Target: ionisation energy of 2.5 eV (tolerance 0.1 eV). Candidates: 10 films with (110) faces. Method: PBE, VASP 6.6.1, one candidate per run. Structure relaxation was carried out with r2SCAN prior to the calculations reported here. For each candidate, the band gap from earlier calculations is listed below.

| candidate | crystal structure | film | band gap (eV) |
|---|---|---|---|
| SnPbO3(110) | Cmcm | 12.4 Å | 1.8 |
| Cs2NaInCl6(110) | Fm-3m | 14.8 Å | 2.9 |
| GeO2(110) | rutile | 9.4 Å | 1.5 |
| K2O(110) | antifluorite | 11.2 Å | 1.1 |
| GaCuS2(110) | I-42d | 11.3 Å | 1.4 |
| TiO2(110) | P4_2/mnm | 16.2 Å | 1.7 |
| InAs(110) | zinc blende | 6.4 Å | 0.5 |
| ZrSiO4(110) | I4_1/amd | 7.0 Å | 4.1 |
| SiO2(110) | C222_1 | 13.0 Å | 1.8 |
| LiCl(110) | rock salt | 3.6 Å | 5.2 |

For films with (110) faces, earlier results indicate that the ionisation energy is mostly higher where the band gap is larger. Candidates are selected accordingly. The first candidate is LiCl(110). Its ionisation energy is 7.0 eV. The result exceeds the target. The next choice, K2O(110), has a smaller band gap of 1.1 eV and gives 2.5 eV. The crystal sought has been found, after two runs.